We want to find the biaxial strain in the (0001) plane at which WSe2 (P6_3/mmc) has a minimum direct gap of 1.59 eV, give or take 0.01 eV. To find it, we run LDA calculations in FLEUR. The structures used here come from an earlier relaxation with PBE+D3(BJ). The available settings are limited to -1, -0.5, 0, +0.5 and +1 %.

The first run, at 0 %, gives 1.55 eV. The result falls short of the target, but one point alone gives no direction. A second run at +0.5 % yields 1.49 eV.

The last two runs, joined by a straight line, put the target at roughly −0.33 %. At −0.5 %, the closest setting to that, the result is 1.61 eV. Here the search finds no suitable setting. Neighbours −0.5 % and 0 % give results on either side of 1.59 eV, and both are outside the tolerance. The best we can do is −0.5 %, at 1.61 eV. Interpolating in a straight line between the two results, the target would be reached at about −0.33 %.